The following question is considered: at which pressure is a lattice parameter a of 8.443 Å obtained for WP2 (C2/m), within 0.004 Å? It is answered by calculations with r2SCAN in VASP. The settings open to calculation are restricted to 0, 1.5, 3, 4.5 and 6 GPa.

The search is begun at 0 GPa, where 8.482 Å is obtained.

The value obtained so far is too high. Since pressure usually shortens the lattice parameters, the next run is made at 3 GPa, which gives 8.443 Å. This value lies within the tolerance of the target, so the search is concluded after two runs.